To find the share of Sn replaced by Al at which SiSn (R-3m) has a lattice parameter c of 21.280 Å (within 0.010 Å), I ran a series of PBEsol calculations with VASP. Keep in mind that the available settings are limited to 0, 7.14, 12.5 and 25 %.

Starting at 12.5 %, the calculation yields 21.319 Å.

The value is above the target. With only one run there is no way to know which direction helps, so a second calculation at 7.14 % follows and yields 21.286 Å.

That meets the target within the tolerance, so we can stop here.